Here we search for the biaxial strain in the (0001) plane that gives NiPdGe (P3m1) a strain normal to the plane of 4.2 %, to within 0.4 %. The calculations are done with PBE, using GPAW. Before we look for an answer, keep in mind that calculations can only be run at a fixed set of settings, namely -1.6, -0.8, +0.8 and +1.6 %.

The search starts at +0.8 %, where the result is −1.8 %. Let us use what we know from physics. The current value is too low, and a crystal that is stretched in a plane usually gets thinner across it. That points us toward −0.8 %, and the calculation gives 2.0 %. If we draw a straight line through the last two results, it meets the target at roughly −1.73 %. We take the closest available setting, −1.6 %, and get 4.0 %. This is within the tolerance, so we stop. In total the search needed three runs.